## Searching crystals with the cubic perovskite structure that contain oxygen for a wanted lattice parameter a

The search covers 11 crystals with the cubic perovskite structure that contain oxygen. Target: a lattice parameter a of 4.02 Å, within 0.02 Å. Each run is one r2SCAN+rVV10 calculation in the unnamed code for one candidate. The mean atomic mass is already known for each candidate. The table lists it.

| candidate | mean atomic mass (u) |
|---|---|
| AlGaO3 | 28.94 |
| HfPbO3 | 86.74 |
| TiGeO3 | 33.70 |
| PbTiO3 | 60.61 |
| NbPbO3 | 69.62 |
| SnPbO3 | 74.78 |
| SrPbO3 | 68.56 |
| BaTiO3 | 46.64 |
| SrTaO3 | 63.31 |
| CaTiO3 | 27.19 |
| AlInO3 | 37.96 |

Earlier results for crystals with the cubic perovskite structure that contain oxygen give a useful rule. A higher mean atomic mass mostly comes with a larger lattice parameter a. So the mean atomic mass guides the choice. For BaTiO3, the first candidate, the lattice parameter a is 3.98 Å. The result is below the target. Next: a crystal with a higher mean atomic mass, namely PbTiO3 (60.61 u). Result: 3.92 Å. The result for PbTiO3 moved away from the target. This goes against the rule of thumb. So mean atomic mass is not all that counts. The search goes on. Since the result is too low, we choose a crystal with a higher mean atomic mass. This is NbPbO3, at 69.62 u. Its result is 4.05 Å. From a straight line through the two most recent points, a mean atomic mass of about 67.54 u is expected to meet the target. Among those left, SrPbO3 (68.56 u) is nearest, and its result is 4.22 Å. SrPbO3 breaks the rule of thumb. Its result moved away from the target. Clearly mean atomic mass is not the only factor. We go on. Since the result is too high, we choose a crystal with a lower mean atomic mass. This is SrTaO3, at 63.31 u. Its result is 4.02 Å. So this is the crystal we were looking for.